**Which of the crystals of space group I4_1md has the Debye temperature we want**

Out of 13 crystals of space group I4_1md, which one has a Debye temperature of 391.2 K, within 20.0 K? We calculate Debye temperature one candidate at a time with PET-OMAD-S in UPET. We already have the mean atomic mass for every candidate, listed below.

| candidate | mean atomic mass (u) |
|---|---|
| NbAs | 83.91 |
| NbN | 53.46 |
| SrPdTe | 107.21 |
| BaPdTe | 123.78 |
| WAs | 129.38 |
| TaP | 105.96 |
| TaN | 97.48 |
| HfSnO4 | 60.20 |
| NbP | 61.94 |
| SiGeO4 | 27.45 |
| MoAs | 85.44 |
| Al2TeS2 | 49.14 |
| CaPdTe | 91.37 |

So to pick the next candidate, we lean on what earlier results show for crystals of space group I4_1md: those with a higher mean atomic mass mostly have a lower Debye temperature. We begin with CaPdTe and get a Debye temperature of 193.0 K. Since the result is below the target, we pick NbP with its lower mean atomic mass of 61.94 u. That gives 498.8 K. A linear estimate from the last two runs points to a mean atomic mass of around 72.30 u. So next is NbAs, at 83.91 u, and the result is 391.9 K. So the search stops here: this crystal is the one, found after three runs.